### The biaxial strain in its plane required for a chosen electron affinity in AgF (single layer)

We want the biaxial strain in its plane at which AgF (single layer) has an electron affinity of 4.904 eV, to within 0.030 eV. The runs use HSE06 in VASP 6.6.1. The crystal structures were relaxed beforehand with r2SCAN, a different method from the one used here. The available settings are -2, -1, 0, +1 and +2 %. There are no runs at any other setting.

We start at −2 %. That gives 5.811 eV. Too high at an extreme setting means the search can only move one way. The next run uses 0 % and returns 5.127 eV. Draw a straight line through the last two points: it hits the target near +0.7 %. We take +1 %, the closest setting, and get 4.906 eV. That is within the tolerance, so the search stops here.